**Ionisation energy of Ga3InP4 (P3m1) as a function of thickness of a film with (11-20) faces**

Which thickness of a film with (11-20) faces brings the ionisation energy of Ga3InP4 (P3m1) to 5.89 eV? We accept results within 0.02 eV. Each run is done with GPAW 26.7.0 at the HSE06@PBE level. The geometries come from an earlier relaxation with PBE. Runs can be done at 4, 5.9, 7.9 and 9.9 Å and nowhere else. Any answer has to come from one of these settings.

Run 1 is at 9.9 Å and gives 5.77 eV.

Run one sat at the edge of the available settings. The value it gave was too low. So the search can only move one way from here. Next up is 7.9 Å, which gives 5.90 eV. This matches 5.89 eV within the tolerance. No further runs are needed.